## Which strain along [110] under uniaxial stress gives Li2SnPb (P4/mmm) the wanted uniaxial stress

This entry looks for the strain along [110] under uniaxial stress at which Li2SnPb (P4/mmm) has a uniaxial stress of -1.030 GPa, within 0.100 GPa. The runs use vdW-DF-cx in SIESTA. No setting other than -3, -1.5, +1.5 and +3 % is open for a run.

The first run, at +1.5 %, gives 0.645 GPa. The value so far is too high. It is known that more stretching needs more tensile stress. The next setting is therefore -3 %. It gives -1.285 GPa. The target lies between the results at -3 % and +1.5 %. The next run is at -1.5 %, between the two. It gives -0.610 GPa. -3 % and -1.5 % are neighbouring settings. The target of -1.030 GPa lies between their results. Neither result is within the tolerance. The closer one is -3 %, with -1.285 GPa. A straight line between the two results reaches -1.030 GPa at about -2.4 %.